We want to find, among 11 crystals of space group R3m that contain nitrogen, one with a bulk modulus of 87 GPa (within 8 GPa). Each candidate is calculated in turn using MACE-MPA-0 in MACE.

The formation energy values below come from earlier calculations, one for each candidate.

```
candidate   formation energy (eV/atom)
HfWCN                           −0.791
InBAsN                          −0.046
Y2Sc2GaN5                       −1.418
Sc3In2N5                        −0.959
HfTi4Cr2N7                      −1.371
HfMoCN                          −0.815
Al4As2PN                        −0.499
In5As2P2N                       −0.073
Zr2Hf3CN4                       −1.652
Hf4TiCN4                        −1.660
Sc2Hf3C4N                       −1.035
```

Earlier results show that, for crystals of space group R3m that contain nitrogen, those with a higher formation energy mostly have a lower bulk modulus. The choice of candidates follows this.

I started with InBAsN, whose bulk modulus comes out as 71 GPa. That is too low, so the next candidate should have a lower formation energy: In5As2P2N, with −0.073 eV/atom. It gives 66 GPa. In5As2P2N does not follow the rule of thumb: its result is further from the target. So other factors besides the formation energy play a role. Since the result is too low, I moved to a crystal with a lower formation energy, namely Al4As2PN (−0.499 eV/atom), which gives 86 GPa. That is within tolerance, so this crystal is the answer to the search.